## Screening crystals that contain titanium by density of states near the Fermi level

The target is a density of states near the Fermi level of 0.41 states/eV per atom, with a tolerance of 0.04 states/eV per atom. There are 12 crystals that contain titanium to choose from. Each density of states near the Fermi level comes from a WC calculation in Quantum ESPRESSO 7.5. Previously calculated values of the volume per atom are shown below. Each row is one candidate.

```
candidate           volume per atom (Å³)
Ti3AlSi (Pm-3m)                     18.9
Ti3Ir (Pm-3n)                       15.3
TiN (rock salt)                      9.3
Ti4CN3 (P4/mmm)                      9.5
TiZn3 (Cu3Au type)                  14.3
TiAlSb2 (P-4m2)                     29.8
Ti2Zn (I4/mmm)                      15.7
Ba2TiTaO6 (Fm-3m)                   13.2
ZrTiN2 (P-6m2)                      10.6
TiAl (CsCl type)                    15.8
TiVSi (P4/nmm)                      14.0
ZrTiSi (P4/nmm)                     17.2
```

Candidates are chosen with one trend in mind. In earlier results for crystals that contain titanium, those with a larger volume per atom mostly show a higher density of states near the Fermi level.

The search starts with Ti2Zn. The result is 0.98 states/eV per atom. This is too high. So a crystal with a smaller volume per atom is next: TiN, with 9.3 Å³. It gives 0.40 states/eV per atom. This crystal reaches 0.41 states/eV per atom within the tolerance. The search stops here.